**Finding the pressure that gives BaTiO3 (R3m) a chosen lattice parameter c**

PET-OMAD-S calculations in UPET are used to find the pressure at which the lattice parameter c of BaTiO3 (R3m) equals 6.846 Å to within 0.007 Å. Runs are available at 0, 2.5, 5 and 7.5 GPa and at no other settings.

The search opens with a run at 0 GPa, which gives 6.946 Å. The value obtained so far is too high. Since pressure usually shortens the lattice parameters, the next run uses 2.5 GPa, which gives 6.892 Å. From the last two results, a linear estimate places the target at roughly 4.6 GPa. The run at 5 GPa, the nearest available setting, yields 6.844 Å. This is within the tolerance, so the search is complete.

The table below lists every run described above, in the order in which it was made.

```
pressure (GPa)  c (Å)
0               6.946
2.5             6.892
5               6.844
```